The question is which biaxial strain in the (0001) plane gives Si3Ge (R3m) a volume per atom of 21.58 Å³, with a tolerance of 0.10 Å³. Runs with PBEsol in CP2K settle it. The calculations cover only the settings -3, -1.5, 0, +1.5 and +3 %.

The first run, at 0 %, gives 21.06 Å³. So far the value is too low. Given that stretching a crystal usually gives it more volume, the search turns to +3 %, where the calculation yields 22.08 Å³. Drawing a straight line through the last two results, we expect the target at about +1.5 %. The nearest setting we can use is +1.5 %, which yields 21.56 Å³. The result is close enough to the target of 21.58 Å³, so no further run is needed.